For Cs2TaNbO6 (Pmm2), the biaxial strain in the (001) plane is varied until the mean nearest-neighbour distance comes to 2.120 Å within 0.001 Å, with each run calculated by PBE in Quantum ESPRESSO. The available settings are -3.6, -2.4, -1.2 and 0 %, and runs at settings in between are not possible.

At 0 %, the first result is 2.128 Å. So far the result is too high. It is known that stretching a crystal usually moves its atoms apart. Following this, the search moves to -2.4 % and obtains 2.120 Å. This lies within the tolerance, so the search ends here.